Which of the crystals of space group Cmmm has the wanted volume per atom

Among 13 crystals of space group Cmmm, one with a volume per atom of 22.65 Å³ is sought, within 0.70 Å³. The volume per atom comes from PET-OMAD-S runs in UPET, one candidate after the other.

The mean atomic mass of each candidate is already known:

```
candidate    mean atomic mass (u)
TiW3                          150
RhIrO4                         60
Ta3WSe8                       113
Cs2Ba2BrCl5                    80
Ta3WS8                         82
NbSbS4                         57
ZrHf3N4                        85
Na2PbPBr                       73
Si3SnO8                        28
Ta3WO8                         71
ZrHfCo4Si4                     62
LuMg2B6                        32
RuWO4                          58
```

The choice is guided by earlier results for crystals of space group Cmmm: where the mean atomic mass is higher, the volume per atom is mostly larger as well. The search starts with ZrHfCo4Si4, which gives 13.06 Å³. Below the target. ZrHf3N4 has a higher mean atomic mass, 85 u, and gives 11.47 Å³. The result for ZrHf3N4 moved away from the target, against the rule of thumb. So the mean atomic mass is not all that counts. The search continues. Since the value is too low, Ta3WSe8 is tried next for its higher mean atomic mass of 113 u. It gives 22.08 Å³. That matches 22.65 Å³ within the tolerance. The search stops after three runs.